### Finding the strain along [100] under uniaxial stress at which TiNbSi3Ge (C2) reaches a target transverse strain

Calculations with SevenNet-0 in SevenNet 0.13.0 are used to locate the strain along [100] under uniaxial stress at which TiNbSi3Ge (C2) has a transverse strain of −0.17 %, within 0.03 %. Calculations are available only at -1, -0.5, +0.5 and +1 %.

Beginning at −0.5 %, the calculation returns 0.15 %. So far the value is too high. It is known that a crystal that is stretched in one direction usually shrinks across it. The next run accordingly used +0.5 % and obtained −0.16 %. This meets the target −0.17 % within the tolerance, and no further run is needed.